Using LAK in VASP 6.6.1, I look for the thickness of a film with (111) faces at which the band gap of K2S (antifluorite) equals 2.17 eV, within 0.01 eV. For the structures themselves I relied on a prior relaxation with r2SCAN. Keep in mind that the calculations cover just 4.3, 8.6, 12.9 and 17.2 Å. Values in between were not computed.

The first calculation is at 12.9 Å. It gives 2.43 eV. I am above the target and do not yet know in which direction to go. At 8.6 Å I get 2.38 eV. The direction is right but the step was not large enough. I continue to 4.3 Å and obtain 2.17 eV. The result lies within the tolerance, so I am done after three runs.